Task: find which of 10 crystals of space group R-3c has a band gap of 6.113 eV, within 0.200 eV. The band gap is calculated for one candidate at a time, with PBEsol in GPAW 26.7.0. All geometries come from a prior relaxation with PBE.

Known mean atomic mass for all candidates:

| candidate | mean atomic mass (u) |
|---|---|
| LiOsO3 | 49.0 |
| LiNO3 | 13.8 |
| Y2O3 | 45.2 |
| Sr3ZnPtO6 | 56.3 |
| ScF3 | 25.5 |
| Sr3MgPtO6 | 52.6 |
| LiNbO3 | 29.6 |
| NbCuO3 | 40.9 |
| InF3 | 43.0 |
| AlF3 | 21.0 |

For crystals of space group R-3c, earlier results show a trend: those with a higher mean atomic mass mostly have a smaller band gap. The search uses this.

1. The first run is on LiNbO3. It gives 2.437 eV.
2. Below target. Next candidate: AlF3, whose mean atomic mass is lower at 21.0 u. Result: 7.460 eV.
3. A straight line through the last two results puts the target at a mean atomic mass of about 23.3 u. Of those left, ScF3 comes nearest (25.5 u). It gives 6.050 eV.

This is the crystal that was looked for. The search ends after three runs.